Which of 12 crystals of space group Cmcm has a formation energy of −0.47 eV/atom, within 0.10 eV/atom? We calculate the formation energy one candidate at a time with r2SCAN in VASP.

From earlier calculations, the mean nearest-neighbour distance of each candidate is already known:

| candidate | mean nearest-neighbour distance (Å) |
|---|---|
| CsYHgSe3 | 2.855 |
| LaY2TaO7 | 2.100 |
| VAlO4 | 1.739 |
| CuAgSe | 2.440 |
| Cu3Ag3Pt | 2.634 |
| CsCuCl2 | 2.571 |
| NaSbO3 | 2.053 |
| TiGe2 | 2.603 |
| CaRhO3 | 2.062 |
| ZrHfAl6 | 2.819 |
| BaZnSO | 2.287 |
| SrZrO3 | 2.197 |

Among crystals of space group Cmcm, a larger mean nearest-neighbour distance has mostly gone with a higher formation energy in earlier results, and this guides which candidate we try.

The calculation for BaZnSO, our first candidate, gives a formation energy of −2.07 eV/atom. Because the result is too low, Cu3Ag3Pt is calculated next. Its mean nearest-neighbour distance of 2.634 Å is larger, and it yields −0.03 eV/atom. A linear estimate based on the last two results gives a mean nearest-neighbour distance of about 2.559 Å. The closest remaining candidate, CsCuCl2 with 2.571 Å, gives −1.41 eV/atom. The result is below the target, which points to a crystal with a larger mean nearest-neighbour distance. For TiGe2, with a mean nearest-neighbour distance of 2.603 Å, the value obtained is −0.41 eV/atom. This is the crystal we were looking for, so the search ends here.